One at a time, 8 crystals of three elements are calculated with PET-OMAD-S in UPET until one has a mean nearest-neighbour distance of 1.958 Å, within 0.030 Å.

Below are the candidates and their already known mean atomic mass.

| candidate | structure | mean atomic mass (u) |
|---|---|---|
| La3TlC | Pm-3m | 126.6 |
| Pd4SiGe | P-6 | 87.7 |
| SnBi2Te4 | Fmmm | 149.6 |
| Pd2SiGe | Pmc2_1 | 78.4 |
| Ga5InN6 | Cm | 45.6 |
| GaInS2 | Pmn2_1 | 62.2 |
| LuTiH4 | P4/mmm | 37.8 |
| TaNb3P4 | Pmm2 | 72.9 |

Earlier results suggest a rule for crystals of three elements. Those with a higher mean atomic mass mostly show a larger mean nearest-neighbour distance, and the next candidate is picked accordingly.

The first candidate is Pd2SiGe, with a mean nearest-neighbour distance of 2.457 Å. Since the value is too high, Ga5InN6 is chosen for its lower mean atomic mass of 45.6 u. Its result is 1.959 Å. Ga5InN6 meets the target with 1.959 Å, after two runs.